**Density as a criterion for choosing among crystals that contain cobalt**

The question considered here is which of 12 crystals that contain cobalt has a density of 8.2 g/cm³, within 0.2 g/cm³. The density is calculated for one candidate at a time with MACE-MPA-0 in MACE. Each candidate is listed below with its mean atomic mass, a quantity already known:

<table>
<tr><th>candidate</th><th>mean atomic mass (u)</th></tr>
<tr><td>Co2PtSi6 (Immm)</td><td>53</td></tr>
<tr><td>FeCo3 (P-6m2)</td><td>58</td></tr>
<tr><td>FeCo (Cmme)</td><td>57</td></tr>
<tr><td>Al3Co2 (P-3m1)</td><td>40</td></tr>
<tr><td>MnFe3CoNi3 (Pmm2)</td><td>57</td></tr>
<tr><td>Co2AgIr (Pmm2)</td><td>104</td></tr>
<tr><td>V2CoAu (P4/mmm)</td><td>89</td></tr>
<tr><td>Co3Ni4Pd8Pt (R3m)</td><td>91</td></tr>
<tr><td>TiCo6Si3Ge3 (P3m1)</td><td>54</td></tr>
<tr><td>CoCu (I4_1/amd)</td><td>61</td></tr>
<tr><td>Fe5CoNi2B8 (Pm)</td><td>34</td></tr>
<tr><td>Co2Sn3 (P-4c2)</td><td>95</td></tr>
</table>

Within crystals that contain cobalt, earlier calculations show that a higher density mostly accompanies a higher mean atomic mass. Candidates are chosen with this in mind. For CoCu, the first candidate, the calculation yields 8.9 g/cm³. Being too high, this result points to a crystal with a lower mean atomic mass. The choice falls on Co2PtSi6 (53 u), which yields 6.4 g/cm³. On a linear estimate from the two most recent results, the target corresponds to a mean atomic mass near 59 u. The closest remaining candidate is FeCo3, at 58 u. Its result is 8.5 g/cm³. The value lies above the target. The search therefore turns to TiCo6Si3Ge3, whose mean atomic mass of 54 u is lower, and obtains 7.2 g/cm³. Since the value is too low, FeCo is calculated next, its mean atomic mass (57 u) being higher. The result is 8.2 g/cm³. This crystal is the one sought, and the search concludes after five runs.